Which of 15 crystals that contain magnesium has a longitudinal speed of sound of 3.84 km/s, within 0.10 km/s? We answer this by calculating the longitudinal speed of sound of one candidate after another with MACE-MPA-0 in MACE.

Earlier calculations give the mean nearest-neighbour distance for every candidate, as listed in the following table.

```json
[
  {"candidate": "MgZn3Te2Se2", "structure": "Pm", "mean nearest-neighbour distance (Å)": 2.56},
  {"candidate": "CaMg3CdO5", "structure": "Imm2", "mean nearest-neighbour distance (Å)": 2.18},
  {"candidate": "Mg3Zn2CdSe6", "structure": "P3m1", "mean nearest-neighbour distance (Å)": 2.56},
  {"candidate": "LiMgGa2", "structure": "P2/m", "mean nearest-neighbour distance (Å)": 2.83},
  {"candidate": "Li4MgCdO4", "structure": "C2/m", "mean nearest-neighbour distance (Å)": 2.00},
  {"candidate": "Mg2Cd3HgTe6", "structure": "Cm", "mean nearest-neighbour distance (Å)": 2.85},
  {"candidate": "Mg4SiGeO8", "structure": "I-4", "mean nearest-neighbour distance (Å)": 1.79},
  {"candidate": "Mg4InSb", "structure": "R-3m", "mean nearest-neighbour distance (Å)": 2.89},
  {"candidate": "MgZnIn4O8", "structure": "F-43m", "mean nearest-neighbour distance (Å)": 2.09},
  {"candidate": "Mg2SiSnP4", "structure": "C2", "mean nearest-neighbour distance (Å)": 2.38},
  {"candidate": "MgCd4Te5", "structure": "Imm2", "mean nearest-neighbour distance (Å)": 2.86},
  {"candidate": "Li2MgP", "structure": "Pnma", "mean nearest-neighbour distance (Å)": 2.54},
  {"candidate": "Mg2Zn3CdTe2Se4", "structure": "Cm", "mean nearest-neighbour distance (Å)": 2.58},
  {"candidate": "MgInPO5", "structure": "P2_1/c", "mean nearest-neighbour distance (Å)": 1.72},
  {"candidate": "Mg2CdSe2S", "structure": "Cmc2_1", "mean nearest-neighbour distance (Å)": 2.53}
]
```

Earlier results for crystals that contain magnesium link a larger mean nearest-neighbour distance to a lower longitudinal speed of sound in most cases, and the candidates are chosen accordingly. For Mg2CdSe2S, the first candidate, the longitudinal speed of sound comes out as 4.34 km/s. Being above the target, the result calls for a larger mean nearest-neighbour distance. The next candidate, Mg2Zn3CdTe2Se4 at 2.58 Å, gives 3.86 km/s. This crystal meets the target, and no further candidates are examined.